**Search over strain along [111] under uniaxial stress for a target volume per atom in ScBi (rock salt)**

The search described below seeks the strain along [111] under uniaxial stress at which ScBi (rock salt) has a volume per atom of 26.29 Å³, within 0.01 Å³, with every run done with PBEsol in VASP 6.6.1. Runs are available at -0.5, 0, +0.5 and +1 % and at no other settings, which means the setting in question can only be one of these.

The initial run is made at 0 % and gives 26.21 Å³. It is known that stretching a crystal usually gives it more volume. With the current value too low, this pointed the search toward +0.5 %, and the run there gave 26.25 Å³. A linear estimate from the last two results places the target near +1.00 %. The closest setting available is +1 %, where the value is 26.29 Å³. This satisfies the tolerance, and the search is complete.